Calculations with PBEsol in VASP 6.6.1 are used to find at which biaxial strain in the (001) plane the mean nearest-neighbour distance of HfTiSi2 (P2_1/m) comes to 2.535 Å, within 0.003 Å. Calculations can be done at -1.2, 0, +1.2 and +2.4 % only.

A first calculation at 0 % yields 2.516 Å.

The last result is too low, and stretching a crystal usually moves its atoms apart. The next setting is +1.2 %. It yields 2.536 Å. This lies within the tolerance. The search stops here, after two runs.